## Finding the right pressure for the density of SrO (rock salt)

You wanted to know what pressure brings the density of SrO (rock salt) to 5.20 g/cm³, give or take 0.02 g/cm³. I ran PBEsol calculations in GPAW 26.7.0 to find out. We can run at 0, 2, 4, 6 and 8 GPa, but not at anything in between or beyond those.

To begin with I did a run at 0 GPa and got 5.09 g/cm³.

So far the value had come out too low. As pressure raises the density, the sensible next step was 4 GPa, and that run gave 5.29 g/cm³.

A linear estimate from the last two points puts the target at roughly 2.2 GPa, so the next run was at 2 GPa, the closest available setting, giving 5.19 g/cm³.

That falls within the tolerance, so no further runs were needed.